Our aim is a minimum direct gap of 4.02 eV for AlGaO3 (R-3), within 0.02 eV. The setting to vary is the biaxial strain in the (0001) plane, and each run is a PBEsol calculation in ABINIT. Before these calculations, all structures had been relaxed with PBE. Runs can be done at -1.6, -0.8, 0, +0.8 and +1.6 %, but not at any setting in between or beyond.

The first run, at -1.6 %, gives 4.07 eV.

The value from the first run, taken at one end of the settings, is too high. Settings on one side are all that is left to try. Next comes 0 %, giving 3.85 eV.

With the target somewhere between the results at -1.6 % and 0 %, the next choice is -0.8 %. That gives 3.98 eV.

No setting hits the target. The target of 4.02 eV lies between the results for -1.6 % and -0.8 %, which are neighbouring settings, but neither is close enough. The nearest is -0.8 % with 3.98 eV. A straight line between the two results reaches the target at about -1.16 %.